# VW3Si4Ge4 (Imm2): search over pressure for a target lattice parameter b

Calculations with PBE in GPAW 26.7.0 were used to find the pressure that brought the lattice parameter b of VW3Si4Ge4 (Imm2) to 9.17 Å, within 0.01 Å. Runs were possible only at 0, 2.5, 5 and 7.5 GPa.

Run 1 was made at 0 GPa and gave 9.25 Å. So far the result was too high. It is known that pressure usually shortens the lattice parameters. On that basis 5 GPa was chosen next. It gave 9.17 Å. The result lay within the tolerance, so the search stopped there.